**Setting the minimum direct gap of HfSnSe2S2 (P3m1) through the strain along [11-20] under uniaxial stress**

Take HfSnSe2S2 (P3m1). We change its strain along [11-20] under uniaxial stress until the minimum direct gap is 1.96 eV, within 0.01 eV. The calculations are mBJ, done in VASP 6.6.1. One point on the geometry. The structures come from an earlier relaxation with r2SCAN+D3(BJ). There are runs at -2.25, -1.5, -0.75 and 0 %. Those are the only settings we can use.

The first run is at 0 %. It gives 2.02 eV. With the extreme setting yielding an excessive value in the first run, the remaining candidates all lie on a single side. The subsequent calculation at −1.5 % returns 1.96 eV. This is close enough to 1.96 eV. We are done, after two runs.